# Setting the electronic permittivity of Sc3InN4 (C2/m) through the biaxial strain in the (001) plane

The task is to find the biaxial strain in the (001) plane at which Sc3InN4 (C2/m) has an electronic permittivity of 9.678, within 0.005, using PBE in VASP. Calculations are available only at the following settings: 0, +0.75, +1.5 and +2.25 %.

The first run, at +2.25 %, gives 9.775. Because the first setting lay at the limit of the range and the value came out too high, only one side is left to search. The run at +0.75 % gives 9.704. A linear estimate from the last two runs points to about +0.20 %. The closest setting available is 0 %, which gives 9.675. The result meets the target of 9.678 within the tolerance, so no further run is needed. The search took three runs.